The question is at which thickness of a film with (110) faces the electron affinity of CdTe (zinc blende) reaches 3.54 eV, within 0.02 eV. We answer it with PBE0@PBE calculations in GPAW. Before these calculations, all structures had been relaxed with PBE. Only the settings 7, 9.4, 11.7 and 14 Å can be used here, so any value in between has to be judged from these runs.

We start at 14 Å. This gives 3.64 eV. Starting from an extreme setting, the first result was too high. Settings on that side are exhausted by definition, so we move inward to 9.4 Å. The result there is 3.43 eV. The runs at 9.4 Å and 14 Å fall on either side of the target. The next run, at 11.7 Å between them, yields 3.53 eV. This falls inside the tolerance, so no further runs are needed. In total the search took three runs.